We want the pressure at which the minimum direct gap of SiGeO4 (C2/m) reaches 3.033 eV, within 0.010 eV, and we find it with PBE calculations in VASP. The structures we start from come out of an earlier relaxation with PBEsol, not with the method used here. Here the calculations cover 0, 1.5, 3 and 6 GPa and no other settings.

The first run, at 1.5 GPa, gives 3.074 eV.

We need a lower value but can't tell the direction from one run, so we check 0 GPa. It gives 2.999 eV. The target of 3.033 eV falls between the results for 0 GPa and 1.5 GPa, two neighbouring settings, but neither result lands within the tolerance. The closer one is 0 GPa, at 2.999 eV. If we draw a straight line between the two results, it reaches 3.033 eV at about 0.7 GPa.